Calculations with SCAN in VASP 6.6.1 are used to answer one question: at which strain along a shortest lattice vector under uniaxial stress does Sb4Te2SeS3 (single layer) reach a minimum direct gap of 1.09 eV, within 0.01 eV? A different method, PBEsol, was used to relax the structures first. Runs can only be made at 0, +1, +2 and +4 %.

We start at +1 %. The result is 1.05 eV.
This falls short of the target. A single run cannot tell us which way to move, so we add a run at +2 %. It gives 1.01 eV.
From the last two points, a straight line predicts the target at roughly 0.0 %. At 0 %, the nearest available setting, we get 1.09 eV.
That value is near enough to the target, so we stop after three runs.

The table below lists every run described above, in the order in which it was made.

| strain (%) | minimum direct gap (eV) |
|---|---|
| 1 | 1.05 |
| 2 | 1.01 |
| 0 | 1.09 |